### Strain along [001] under uniaxial stress required for a target volume per atom in Ti4C3N (Pm-3m)

The aim is the strain along [001] under uniaxial stress at which Ti4C3N (Pm-3m) has a volume per atom of 9.582 Å³, within 0.010 Å³. Runs with LDA in CP2K are used to find it. Runs are available only at -1.5, 0, +1.5 and +3 %.

At -1.5 %, the first result is 9.397 Å³. It is known that stretching a crystal usually gives it more volume. The value so far being too low, 0 % was chosen next and gave 9.486 Å³.

By a straight line through the two latest values, the target lies at about +1.6 %. At +1.5 %, the nearest setting, the result is 9.577 Å³. This meets the target of 9.582 Å³ within the tolerance, and the search stops after three runs.